**Finding the biaxial strain in its plane that gives MoSe2 (single layer) a target mean nearest-neighbour distance**

At which biaxial strain in its plane does the mean nearest-neighbour distance of MoSe2 (single layer) come to 2.5212 Å, within 0.0010 Å? Calculations with PBEsol in Quantum ESPRESSO 7.5 answer the question. The data set contains runs at 0, +1, +2 and +3 % only.

A first run at 0 % returns 2.5142 Å.

Because the value is too low and stretching a crystal usually moves its atoms apart, the search chooses +1 % next. That run returns 2.5206 Å. This lies within the tolerance, so the search stops.